# Search over biaxial strain in the (010) plane for the mean nearest-neighbour distance of Na2Cu4S3 (C2/m)

This search looks for the biaxial strain in the (010) plane that gives Na2Cu4S3 (C2/m) a mean nearest-neighbour distance of 2.381 Å, with a tolerance of 0.002 Å. All runs use PBEsol in the unnamed plane-wave code. Runs are available only at -2.4, -1.2, 0, +1.2 and +2.4 %.

The run at -2.4 % comes first and gives 2.368 Å. So far the value was too low. The next setting, 0 %, lies on the side indicated by the fact that stretching a crystal usually moves its atoms apart. Its result was 2.391 Å.

A straight line through the last two runs reaches the target at about -1.0 %. The nearest available setting, -1.2 %, gives 2.380 Å. This meets the target of 2.381 Å within the tolerance, and the search stops after three runs.

The following table gives every run described above, in order of execution.

| strain (%) | mean nearest-neighbour distance (Å) |
|---|---|
| -2.4 | 2.368 |
| 0 | 2.391 |
| -1.2 | 2.380 |